### Solving for biaxial strain in the (001) plane: the volume per atom of GaIn3As4 (Pmm2)

For GaIn3As4 (Pmm2), we search for the biaxial strain in the (001) plane at which the volume per atom equals 26.526 Å³ within 0.030 Å³. All runs use PBEsol in VASP. The set of possible settings consists of -1, 0, +1 and +2 % and nothing in between.

A first run at 0 % returns 26.797 Å³.

We know that stretching a crystal usually gives it more volume. With the current value too high, this points to −1 %, which yields 26.541 Å³.

That is close enough to the target 26.526 Å³, and the search ends. It takes two runs in total.